Goal: which of 12 crystals that contain vanadium has a transverse speed of sound of 5.18 km/s, within 0.10 km/s? Transverse speed of sound calculated one candidate at a time, with PBE in Quantum ESPRESSO. The table lists the volume per atom for each candidate. These values come from earlier calculations.

| candidate | volume per atom (Å³) |
|---|---|
| VN (rock salt) | 8.7 |
| Ta2VOs (Heusler) | 15.9 |
| VB (rock salt) | 9.8 |
| BiVO4 (Cmmm) | 13.1 |
| V4CN3 (Pm-3m) | 8.8 |
| VFeSb (half-Heusler) | 16.2 |
| NbVIr6 (Fm-3m) | 14.6 |
| NbVO5 (Pmn2_1) | 13.6 |
| VRu (CsCl type) | 13.6 |
| VC (rock salt) | 9.0 |
| VPd3 (Cu3Au type) | 14.8 |
| V4Co4Si3Sn (P-43m) | 14.0 |

For crystals that contain vanadium, a larger volume per atom mostly goes with a lower transverse speed of sound. That is from earlier results. We use it to pick the next candidate.

Run 1 is V4Co4Si3Sn. Its transverse speed of sound comes out at 3.80 km/s. Under target, so smaller volume per atom next. Candidate VB, volume per atom 9.8 Å³. Result: 5.23 km/s. This is the one. We stop here.